### Pressure as a handle on the volume per atom of Si (diamond)

The goal is a volume per atom of 20.187 Å³, within 0.030 Å³, for Si (diamond). The setting to adjust is the pressure, and each run uses PET-OMat-S in UPET. You may choose from 0, 1, 2 and 3 GPa, and no other settings are possible.

We start at 3 GPa and obtain 19.767 Å³. So far the result is too low, and it is known that pressure lowers the volume per atom. The search therefore continues with 1 GPa and obtains 20.193 Å³. The target of 20.187 Å³ is now met within the tolerance, and the search is complete. For exactly 20.187 Å³, interpolation between the runs gives a setting of about 1.03 GPa.